Finding the biaxial strain in the (0001) plane that gives HfZn2GeO6 (R3) a target minimum direct gap

For HfZn2GeO6 (R3), the biaxial strain in the (0001) plane is varied until the minimum direct gap reaches 3.01 eV within 0.01 eV. All runs use PBEsol in Quantum ESPRESSO. The set of permitted settings is limited to -0.8, 0, +0.8 and +1.6 %.

The first run, at +0.8 %, gives 2.87 eV. The result lies below the target. To find the direction, a second run at +1.6 % is needed, and it gives 2.79 eV. Drawing a straight line through the last two results puts the target near -0.60 %. The next run uses -0.8 % and gives 3.01 eV. The result matches the target 3.01 eV within the tolerance, so no further runs are needed.

For reference, the runs described above appear below in the order of execution.

```json
[
  {"strain (%)": 0.8, "minimum direct gap (eV)": 2.87},
  {"strain (%)": 1.6, "minimum direct gap (eV)": 2.79},
  {"strain (%)": -0.8, "minimum direct gap (eV)": 3.01}
]
```